The goal is to find, among 8 crystals of space group I4/mmm that contain palladium, one with a maximum zone-centre phonon frequency without LO shift of 243.07 cm⁻¹ ± 6.00 cm⁻¹. Each candidate is calculated with SevenNet-0 in SevenNet. The table lists the bulk modulus of each candidate, taken from earlier calculations.

| candidate | bulk modulus (GPa) |
|---|---|
| MnNi2Pd | 135 |
| Co2PdSi6 | 131 |
| Pd2Pt3 | 204 |
| Co3Pd2 | 165 |
| Ca2PdCl2O2 | 65 |
| CoNi2Pd | 198 |
| MgPd2Pt5 | 185 |
| Ni2PdPt | 210 |

For crystals of space group I4/mmm that contain palladium, earlier results link a higher bulk modulus to a lower maximum zone-centre phonon frequency without LO shift in most cases. This trend guides which candidate is tried next.

We start with Pd2Pt3. Its maximum zone-centre phonon frequency without LO shift comes out as 158.07 cm⁻¹. The result is below the target. We move to a lower bulk modulus and try MgPd2Pt5 (185 GPa), which gives 228.97 cm⁻¹. A straight line through the last two results puts the target at a bulk modulus of about 181 GPa. Of the remaining candidates, Co3Pd2 comes nearest (165 GPa) and gives 239.80 cm⁻¹. With this result, the sought crystal is found and the search is complete.